Locating a wanted effective electron mass among crystals of four elements

The question addressed here is which of 12 crystals of four elements has an effective electron mass of 0.24 mₑ, within 0.03 mₑ. The effective electron mass is calculated with PBEsol in Quantum ESPRESSO for one candidate at a time. For each of the candidates, the band gap is known from previous calculations, as summarised in the table that follows.

```
candidate    structure  band gap (eV)
BaAuTeF         P4/nmm          0.643
ZrHf2SnO8         Pmmm          2.377
CaLi2PbO4        I-42m          1.635
BaSrHf2O6        Fm-3m          3.710
Li4ZrTiO6           C2          2.983
YGaCu2O4         P-3m1          0.605
YSc2AlO6           R-3          4.404
Al2InB3N6         P3m1          0.757
MgSc4ZnSe8       F-43m          0.430
MgZn4Se4S         Imm2          1.458
Al4GaIn3O12         R3          2.703
HfAg4Se2S2     P-42_1m          0.905
```

For crystals of four elements, earlier results indicate that a larger band gap mostly comes with a larger effective electron mass. This relation is used to direct the search.

The search opens with YSc2AlO6, for which the effective electron mass comes to 1.75 mₑ.

Because the value exceeds the target, MgSc4ZnSe8 is tried next, since its band gap of 0.430 eV is smaller. It returns 0.25 mₑ.

It follows that this is the crystal being looked for, found after two runs.